The question is which biaxial strain in the (001) plane gives Ti4CN3 (C2/m) a volume per atom of 9.25 Å³, to within 0.02 Å³. I answered it with GFN1-xTB calculations in tblite 0.8.0. Runs are only available at -1.2, 0, +1.2 and +2.4 %.

A first run at 0 % gives 9.37 Å³. So far the result is too high. Because stretching a crystal usually gives it more volume, the setting moves to -1.2 %, which gives 9.24 Å³. Close enough to 9.25 Å³, so that ends the search after two runs.